**Search over biaxial strain in the (001) plane for a target density of TaW4 (C2/m)**

The biaxial strain in the (001) plane giving a density of 19.074 g/cm³ ± 0.050 g/cm³ for TaW4 (C2/m) is sought. Runs are made with EAM in LAMMPS 22 Jul 2025. Calculations can be carried out at -2.4, -1.2, 0, +1.2 and +2.4 % and at no other settings.

At +2.4 %, 18.217 g/cm³ is obtained. Result so far: too low. It is known that stretching a crystal usually lowers its density. Accordingly, +1.2 % was run next and gave 18.501 g/cm³. A straight line through the last two runs reaches the target at about −1.2 %. The nearest available setting, −1.2 %, gives 19.044 g/cm³. This meets the target of 19.074 g/cm³ within the tolerance. No further runs were made.